For Si6SnC3 (Cm), the pressure is sought at which the volume per atom equals 13.69 Å³ within 0.04 Å³. The search uses GFN1-xTB as implemented in tblite 0.8.0. Only the settings 0, 3, 6 and 9 GPa are available for these runs.

The search begins at 0 GPa, where the value is 14.30 Å³.

The value so far is too high. Since pressure lowers the volume per atom, the next setting lies on the side this indicates, and 6 GPa gives 13.71 Å³. That lies within tolerance of the target of 13.69 Å³, and the search stops after two runs.